A target net spin moment per atom among crystals that contain chromium

To find which of 12 crystals that contain chromium reaches a net spin moment per atom of 0.413 μB within 0.020 μB, calculations with WC in SIESTA 5.4.2 are made candidate by candidate. Structural relaxation preceded these calculations and was done with PBE. Earlier calculations provide the density of states near the Fermi level for every candidate, as collected in the following table.

| candidate | DOS within 0.2 eV of the Fermi level (states/eV per atom) |
|---|---|
| SrCaCrBiSe6 (F-43m) | 0.78 |
| CrSbN (P4/nmm) | 0.59 |
| CrO2 (P4_2/mnm) | 0.22 |
| TiCrO4 (Cmmm) | 0.26 |
| CrHg2O4 (I4/mmm) | 0.31 |
| KLaCr2O6 (P4/mmm) | 0.48 |
| CrGa4 (Immm) | 0.48 |
| SrCrCdBiSe6 (F-43m) | 0.89 |
| ZrHfCrN3 (I4mm) | 0.31 |
| SrCrPbBiSe6 (F-43m) | 0.77 |
| BaSrCrBiSe6 (F-43m) | 0.83 |
| ZrNbCrN3 (I4mm) | 0.36 |

For crystals that contain chromium, earlier results indicate that the net spin moment per atom is mostly smaller where the density of states near the Fermi level is higher. The search uses this as a guide. First comes BaSrCrBiSe6, with a net spin moment per atom of 0.256 μB. With the result below the target, CrSbN is chosen for its lower density of states near the Fermi level of 0.59 states/eV per atom. It gives 0.036 μB. Against expectation, CrSbN led away from the target, so factors besides the density of states near the Fermi level matter. The search continues nonetheless. Next, because the value is too low, comes CrO2, whose density of states near the Fermi level of 0.22 states/eV per atom is lower. Its result is 0.667 μB. On a straight line through the two latest results, the target lies near a density of states near the Fermi level of 0.37 states/eV per atom. Among the remaining candidates, ZrNbCrN3 (0.36 states/eV per atom) is closest and yields 0.401 μB. The crystal thus meets the target within the tolerance, and the search ended.